For Zn2CdTe3 (I-4m2), the aim is to find the shear strain between [001] and [110] at which the minimum direct gap comes to 0.938 eV within 0.004 eV. Calculations with PBEsol, carried out in the unnamed code, settle the matter. The calculations, however, can be carried out only at the settings 0, +1.5, +3 and +4.5 %, and the answer must therefore be sought among these values.

The first run, at 0 %, gives 0.946 eV.

The search began at an end of the available settings, where the result proved too high. With every remaining option on the opposite side, the natural next step was +3 %, and it produced 0.883 eV.

The target is now bounded by the results at 0 % and +3 %. A run at +1.5 %, which lies between the two, gives 0.925 eV.

With 0 % and +1.5 % adjacent among the available settings and their results lying on opposite sides of 0.938 eV, no setting remains that could satisfy the tolerance. The nearest result, 0.946 eV, comes from 0 %. A linear estimate between the two suggests that the target would be met at about +0.6 %.

Taken together, the runs form the sequence set out in the following table.

| strain (%) | minimum direct gap (eV) |
|---|---|
| 0 | 0.946 |
| 3 | 0.883 |
| 1.5 | 0.925 |